**HfTiCN (P4/mmm): biaxial strain in the (001) plane required for a target Fermi velocity**

For HfTiCN (P4/mmm), the biaxial strain in the (001) plane giving a Fermi velocity of 6.747 ×10⁵ m/s within 0.020 ×10⁵ m/s is located with PBEsol calculations in VASP. Calculations are available only at -2, -1, 0, +1 and +2 %.

Starting at 0 %, the result is 6.936 ×10⁵ m/s. This is too high, and one run does not show which way to go, so a second run is made at +2 %. It gives 6.737 ×10⁵ m/s. This lies within tolerance, so the search stops after two runs.